The task is to find the pressure at which the volume per atom of CuIrAs2I2 (P2_1/c) reaches 20.7 Å³, within 0.1 Å³. This is answered by calculations with LDA in SIESTA 5.4.2. The settings for which runs can be made are limited to 0, 2, 4 and 8 GPa. Values between or beyond these cannot be calculated.

Starting at 4 GPa, the calculation gives 19.9 Å³. The current value is too low. It is known that pressure lowers the volume per atom, so the search continues with 2 GPa, which yields 20.3 Å³.

A linear estimate from the last two results places the target at about 0.0 GPa. The closest setting available, 0 GPa, gives 20.7 Å³. This is within the tolerance, and the search ends here.